We want the minimum direct gap of MoSe2 (single layer) to come to 1.64 eV, within 0.01 eV, by changing the strain along the line at right angles to a shortest lattice vector under uniaxial stress. Calculations with PBEsol in VASP show when it does. The choice is limited to -2.4, -1.2, 0, +1.2 and +2.4 %, the only settings at which runs can be made.

The search begins at 0 %, which gives 1.58 eV.

Too low. To learn which way to move, we run a second time at −1.2 % and get 1.64 eV. That is close enough to 1.64 eV, so we stop.